Among 13 films that contain magnesium, we search for one with a band gap of 2.2 eV within 0.1 eV. Candidates are computed one by one using PBE in Quantum ESPRESSO.

The table below lists the mean nearest-neighbour distance of each candidate, known from earlier calculations.

```
candidate	crystal structure	film	mean nearest-neighbour distance (Å)
Sr2MgB2O6(100)	C2/m	4.0 Å	1.6604
MgHg2(100)	I4/mmm	7.8 Å	2.9844
MgV2O6(010)	C2/m	6.9 Å	1.7251
Mg2Zn2BrF7(100)	–	13 Å, Br at the surface	2.0725
MgCuAs(001)	P4/nmm	6.3 Å	2.6841
Mg2SiSnN4(100)	I-4	4.7 Å	1.9045
MgPb(001)	C2/m	21.4 Å	3.1729
MgTiO3(0001)	–	9 Å, Ti at the surface	1.8628
MgS(10-10)	P6_3mc	10.5 Å	2.3785
Mg3ZnO4(11-20)	R-3m	6.0 Å	2.0083
MgRh2Bi(10-10)	–	7 Å, Mg at the surface	2.6781
MgSiN2(100)	Pna2_1	13.3 Å	1.7998
MgSnO3(0001)	R-3	9.5 Å	2.0102
```

The choice of candidates relies on a trend from earlier results for films that contain magnesium: a larger mean nearest-neighbour distance mostly goes with a smaller band gap. First in line is Mg2SiSnN4(100), with a band gap of 0.7 eV. A smaller mean nearest-neighbour distance is needed, and Sr2MgB2O6(100) (1.6604 Å) is calculated next, returning 2.5 eV. Linear estimation from the latest pair suggests a mean nearest-neighbour distance near 1.7011 Å, so MgV2O6(010) (1.7251 Å) is next, yielding 2.8 eV. For MgV2O6(010), the value departs from the target despite the guidance from mean nearest-neighbour distance. Other factors evidently matter, and the search goes on. A larger mean nearest-neighbour distance is needed, and MgTiO3(0001) (1.8628 Å) is calculated next, returning 2.2 eV. This identifies the crystal sought, which concludes the search.